## Target density among crystals of space group Pm-3

We search 14 crystals of space group Pm-3 for a density of 8.62 g/cm³ within 0.40 g/cm³. The density of each candidate is calculated separately with MACE-MPA-0 in MACE. The mean atomic mass is available for all candidates and appears in the following table.

| candidate | mean atomic mass (u) |
|---|---|
| Ta6RhIr | 173 |
| Ti6GaPb | 71 |
| V6NiCu | 53 |
| V6CoNi | 53 |
| Nb6AlIn | 87 |
| V6PdPt | 76 |
| CoCuW6 | 153 |
| MgZnPt6O8 | 87 |
| RhIrMo6 | 109 |
| SrMgPt6O8 | 88 |
| V6FeGe | 54 |
| Nb6AuPt | 119 |
| Nb6CoCu | 85 |
| V6GaGe | 56 |

Earlier results are available for crystals of space group Pm-3. They show that the density mostly rises with the mean atomic mass, so a higher mean atomic mass points to a higher density. This guides the selection. Starting with RhIrMo6, the result is 11.79 g/cm³. This result is too high, so the next candidate should have a lower mean atomic mass. It is Ti6GaPb, with a mean atomic mass of 71 u, and gives 6.74 g/cm³. The last two results, joined by a straight line, point to a mean atomic mass of about 85 u. Nb6CoCu is nearest among those left (85 u) and gives 8.54 g/cm³. This crystal meets the target within the tolerance. The search is complete.